### Tuning the density of RbHf2GaO6 (P4/mmm) by varying the biaxial strain in the (110) plane

Using MACE with MACE-MPA-0+D3(BJ), we search for the biaxial strain in the (110) plane at which the density of RbHf2GaO6 (P4/mmm) equals 6.63 g/cm³ within 0.02 g/cm³. The runs are restricted to 0, +1.5, +3 and +4.5 %, and no other settings can be used.

Starting at 0 %, we obtain 6.91 g/cm³.

At this stage the value is too high. We know that stretching a crystal usually lowers its density, so we move to +3 % and obtain 6.63 g/cm³.

The target of 6.63 g/cm³ is met within the tolerance, and the search ends here.